The question was at which strain along [11-20] under uniaxial stress the minimum direct gap of RbAlSiO4 (P6_3) comes to 6.37 eV, within 0.01 eV. We answered it with HSE06@PBE calculations in GPAW. The calculations used structures that had previously been relaxed with PBE. Only the settings -3, -1.5, 0, +1.5 and +3 % can be computed.

A first calculation at 0 % yielded 6.28 eV.

The result fell short of the target. A second run at +3 % was needed to see which way to move, and it gave 6.14 eV.

From the last two runs, a linear estimate puts the target at about −1.9 %. The run at the nearest setting, −1.5 %, yielded 6.34 eV.

Since the last step moved toward the target without reaching it, we went on to −3 %. This gave 6.39 eV.

The search ends without a suitable setting. The neighbouring settings −3 % and −1.5 % bracket the target of 6.37 eV. Both results lie outside the tolerance. The nearer result is 6.39 eV, obtained at −3 %. Linear interpolation places the target at about −2.4 %.